Search for a target linear thermal expansion coefficient at 300 K among crystals that contain niobium

Among 13 crystals that contain niobium, one with a linear thermal expansion coefficient at 300 K of 9.16 ×10⁻⁶/K within 0.20 ×10⁻⁶/K is sought. Each candidate is calculated separately using PET-OMAD-S in UPET 0.3.1.

Earlier calculations provide the bulk modulus for all candidates, as listed below.

| candidate | bulk modulus (GPa) |
|---|---|
| NbMo2 (I4/mmm) | 223.7 |
| NbCu3S4 (P-43m) | 43.2 |
| NbFeAs (half-Heusler) | 175.6 |
| Nb3VFe4Sb4 (P-43m) | 176.7 |
| NbAs (I4_1md) | 155.2 |
| NbW (Fd-3m) | 217.5 |
| TiNbMo2 (Cmmm) | 184.8 |
| NaNbO3 (R3c) | 110.8 |
| NbGaO4 (P2/c) | 196.0 |
| Ta3NbP4 (C2) | 195.6 |
| TiNb2C3 (Immm) | 261.2 |
| Nb2MoB6 (R-3m) | 256.3 |
| NaNbSe2 (P6_3/mmc) | 65.3 |

The choice was guided by earlier results for crystals that contain niobium, in which a higher bulk modulus mostly comes with a smaller linear thermal expansion coefficient at 300 K.

The first candidate is TiNb2C3, with a linear thermal expansion coefficient at 300 K of 7.25 ×10⁻⁶/K. Too low a value calls for a lower bulk modulus. The next candidate, NbGaO4 with 196.0 GPa, gives 6.55 ×10⁻⁶/K. The value for NbGaO4 is further from the target than expected from its bulk modulus, which shows that bulk modulus is not all that counts. Since the value is too low, the next candidate should have a lower bulk modulus. NaNbO3 (110.8 GPa) is chosen and gives 9.24 ×10⁻⁶/K. This is the crystal being searched for, and the search ends after three runs.